**LuTa2InO8 (P2): setting the minimum direct gap by changing the biaxial strain in the (001) plane**

For LuTa2InO8 (P2), the biaxial strain in the (001) plane is changed until the minimum direct gap is 3.477 eV, within 0.009 eV. All runs are done with PBEsol in SIESTA 5.4.2. All structures come from an earlier relaxation with r2SCAN. Only the values -1.5, 0, +1.5 and +3 % can be sampled in the calculations.

The search begins at 0 %, which gives 3.613 eV. Too high so far. To find the direction, a second run is made at +1.5 %, giving 3.563 eV. A straight line through the last two runs reaches the target at about +4.1 %. The nearest available setting is +3 %, which gives 3.478 eV. The result is within the tolerance, so the search stops. In total we made three runs.